The goal was to find, among 9 crystals of space group R-3m, a crystal with a Debye temperature of 289 K, give or take 4 K. Candidates were calculated one by one with EAM in LAMMPS 22 Jul 2025.

The table gives the mean atomic mass of each candidate, known in advance.

\begin{tabular}{lr}
\hline
candidate & mean atomic mass (u) \\
\hline
Co5Cu3 & 60.66 \\
Al5Ag2 & 50.09 \\
FeNi2Pt & 92.08 \\
NiCu2Pt & 95.22 \\
Al2Co2Cu & 47.08 \\
Zr2FeNi3 & 69.06 \\
Co4Ag3Pd & 83.22 \\
Ni2PdPt & 104.72 \\
Co2Ni2Pd & 68.33 \\
\hline
\end{tabular}

The choice of candidates drew on a pattern seen earlier in crystals of space group R-3m: where the mean atomic mass was higher, the Debye temperature was mostly lower.

Co2Ni2Pd was calculated first. Its Debye temperature came to 379 K. Too high, and the search moved to a higher mean atomic mass, choosing Ni2PdPt (104.72 u), which gave 291 K. With that result, the search had found its crystal after two runs.